Here we search for the biaxial strain in the (001) plane that brings the band gap of AlIn2Cu3O6 (C2/m) to 0.48 eV within 0.01 eV, using PBEsol in VASP 6.6.1. Our choice is restricted to 0, +1, +2 and +3 %, because these are the only settings at which a run can be done.

The starting run at 0 % comes out at 0.66 eV. The first run used a setting at one end of the range, and its value came out too high. That leaves only settings on one side, so the next run uses +2 %, which gives 0.54 eV. Fitting a straight line through the last two results gives about +3.0 %. The next run is at +3 %, as close as we can get, and it gives 0.48 eV. With this, we are within the tolerance of the target, and no further runs are needed.

All the runs above appear in the table below, in the order in which they were performed.

| strain (%) | band gap (eV) |
|---|---|
| 0 | 0.66 |
| 2 | 0.54 |
| 3 | 0.48 |